Calculations with optB88-vdW in SIESTA are used to find the thickness of a film with (001) faces at which TiO2 (Pnma) has an electron affinity of 4.203 eV, within 0.010 eV. The calculations were performed on structures relaxed in advance with PBEsol. The available settings are limited to 4.5, 9, 13.5 and 18 Å.

At 13.5 Å, a value of 3.953 eV is obtained in the first run. The value falls short of the target. Since the direction is not known from a single run, a second run is made at 9 Å, giving 3.967 eV.

The last step went the right way but not far enough, so 4.5 Å, further on, is run next. It gives 4.197 eV. This lies within the tolerance of the target, and the search is stopped here.